# Screening crystals that contain potassium for band gap

Which of 14 crystals that contain potassium has a band gap of 8.04 eV, within 0.20 eV? Candidates are calculated one after another with HSE06@PBE in GPAW. Structural relaxation preceded these calculations and was done with r2SCAN.

For every candidate the mean atomic mass is already available:

| candidate | structure | mean atomic mass (u) |
|---|---|---|
| K4ZnP2 | R-3m | 40.5 |
| KHf2BiO6 | Fm-3m | 70.1 |
| K2Sn2Se5 | C2/c | 78.9 |
| KAlMo2O8 | P-3m1 | 32.2 |
| KN3 | R-3m | 20.3 |
| K2SnPbF6 | P4/mmm | 51.8 |
| KAsCO | R3m | 35.5 |
| KAsF6 | R-3 | 28.5 |
| KNaSe | half-Heusler | 47.0 |
| KAu3S2 | C2/m | 115.7 |
| Rb2KAsCl6 | Fm-3m | 49.8 |
| K2SnBr6 | P4/mnc | 75.1 |
| KInTe2 | I4/mcm | 102.3 |
| K3AuO | Pm-3m | 66.1 |

For crystals that contain potassium, earlier results show that the band gap is mostly smaller where the mean atomic mass is higher. This rule guides which candidate comes next.

For KHf2BiO6, the first candidate, the calculation gives 2.42 eV.

With the result too low, KAsF6 is chosen for its lower mean atomic mass of 28.5 u. It returns 8.07 eV.

That value meets the target of 8.04 eV, so this crystal is the one looked for.